## Tuning the mean nearest-neighbour distance of HfSiC2 (R3m): a search over biaxial strain in the (0001) plane

To find the biaxial strain in the (0001) plane giving HfSiC2 (R3m) a mean nearest-neighbour distance of 1.991 Å (tolerance 0.001 Å), a series of PBE calculations was carried out in Quantum ESPRESSO. Results can only be obtained for 0, +0.75, +1.5 and +2.25 %.

A first run at 0 % yields 1.978 Å.

At this stage the result is too low. It is known that stretching a crystal usually moves its atoms apart, so the search moved to +0.75 %, which gave 1.982 Å.

On a linear estimate from the two latest runs, the target lies near +2.44 %. The nearest setting is +2.25 %, giving 1.991 Å.

This meets the target within the tolerance, so the search is complete after three runs.